Using the unnamed code with PBE, we search for the share of Sc replaced by Ga at which the lattice parameter c of Sc2O3 (R-3c) equals 14.318 Å within 0.040 Å. The set of available settings is limited to 0, 37.5, 50, 75 and 100 %.

The first calculation is made at 50 % and gives 13.937 Å. The value is too low. A second run, at 100 %, is needed to see which direction helps, and it gives 13.623 Å. That moved the value away from the target. We therefore try the other side, at 0 %, and obtain 14.327 Å. This result is close enough to the target, so no further runs are needed.